The question is at which biaxial strain in the (001) plane the strain normal to the plane of Fe2CoNi (P4/mmm) reaches 3.617 %, within 0.300 %. Calculations with PBEsol in VASP 6.6.1 answer it. Runs are available only at -2, -1, +1 and +2 %.

At +1 %, the first run gives -1.390 %. The last result was too low. The next setting was chosen on the side indicated by a known effect. That effect is that a crystal that is stretched in a plane usually gets thinner across it. With -2 %, the value is 3.782 %. The target of 3.617 % is reached within the tolerance. The search ends here after two runs.